At what shear strain between [110] and [001] does the band gap of BeTe (zinc blende) reach 2.94 eV, to within 0.04 eV? We answer this with mTASK calculations in VASP. Structural relaxation was carried out earlier with HSE06 and not repeated for these calculations. Since calculations could be done at 0, +2.25, +4.5 and +6.75 % only, the question must be answered among these values.

The first run, at +2.25 %, gives 3.19 eV. The value is above the target. With only one point we cannot tell the direction, so we try +4.5 % as well, which gives 3.02 eV. The step helped but was too small, so we continue to +6.75 % and find 2.82 eV. So the search ends without a match. Between +4.5 % and +6.75 % the result passes through 2.94 eV, but neither setting lands within the tolerance. The nearer is +4.5 % (3.02 eV). Interpolating linearly, the target would be met at about +5.4 %.